Which of 11 crystals that contain aluminium has a band gap of 2.512 eV within 0.200 eV? Candidates are calculated one after the other with G0W0@PBEsol in VASP. Structures were taken from a prior relaxation with r2SCAN. For all candidates the mean atomic mass is available in advance:

```
candidate,structure,mean atomic mass (u)
AlPt3,Cu3Au type,153.1
AlP,wurtzite,29.0
LaAlO3,Imma,42.8
Al2GaInSb4,Cm,90.7
AlGaIn2P4,Cm,56.3
Al3Pd2,P-3m1,58.8
Y3AlN4,Pm,43.7
Al2O3,Cmcm,20.4
SrZrAl2O6,P4/mmm,32.9
Al4AsP3,Pm,34.5
GaAlAs2,R3m,61.6
```

Earlier results for crystals that contain aluminium show that those with a higher mean atomic mass mostly have a smaller band gap. This guides the choice of candidates.

Starting with AlP, the result is 2.764 eV.

Since the value is above the target, SrZrAl2O6 is chosen next for its higher mean atomic mass of 32.9 u. It yields 3.221 eV.

SrZrAl2O6 moved the result away from the target. The mean atomic mass is evidently an incomplete guide, and the search continues. Since the value is above the target, Y3AlN4 is chosen next for its higher mean atomic mass of 43.7 u. It yields 2.479 eV.

This meets the target of 2.512 eV, so the search ends with this crystal after three runs.